I searched 15 crystals that contain sodium for a bulk modulus of 97.81 GPa, with a tolerance of 5.00 GPa, calculating one candidate at a time with PBE in the unnamed code. For each candidate, the formation energy is known from earlier calculations and is shown below.

\begin{tabular}{lr}
\hline
candidate & formation energy (eV/atom) \\
\hline
Na4LiH5 (I4/mmm) & -0.21 \\
Na3SbSe3S (R3m) & -0.74 \\
Na6CuAuO4 (Cmmm) & -1.11 \\
NaSc2AgTe4 (P4/mmm) & -0.82 \\
NaLaTi2O6 (P4/mmm) & -3.03 \\
NaBi (P4/mmm) & -0.30 \\
Na2TaNbO6 (P4/m) & -2.57 \\
RbNaH2O2 (Pm) & -1.26 \\
NaLaZr2O6 (Cmmm) & -3.13 \\
Na2CdPb (F-43m) & -0.16 \\
NaHg2SI (P4/mmm) & -0.45 \\
Na4LiBr5 (I4/mmm) & -1.63 \\
NaSc3HgSbAs3 (R3m) & -0.47 \\
Na3LiH8Cl4O4 (C2/m) & -1.35 \\
NaNbO3 (R-3) & -2.52 \\
\hline
\end{tabular}

For crystals that contain sodium, earlier results show that those with a higher formation energy mostly have a lower bulk modulus, so I used that to guide the choice.

The first run, on Na6CuAuO4, gives 39.19 GPa.

The value is too low, so NaNbO3 is tried next for its lower formation energy of -2.52 eV/atom. It gives 76.78 GPa.

That is too low. The next candidate has a lower formation energy. It is NaLaTi2O6, at -3.03 eV/atom, and it gives 178.17 GPa.

Linearly, the last two results point to a formation energy of about -2.63 eV/atom. The nearest remaining crystal is Na2TaNbO6 with -2.57 eV/atom. It comes out at 134.63 GPa.

After four runs, I have to stop here without a match. Going by the results so far and the rule I used to choose candidates, the crystal I'm after should have a formation energy between -2.57 eV/atom and -2.52 eV/atom, but none of the candidates I haven't tried yet falls in that range. The closest I got was 76.78 GPa for NaNbO3.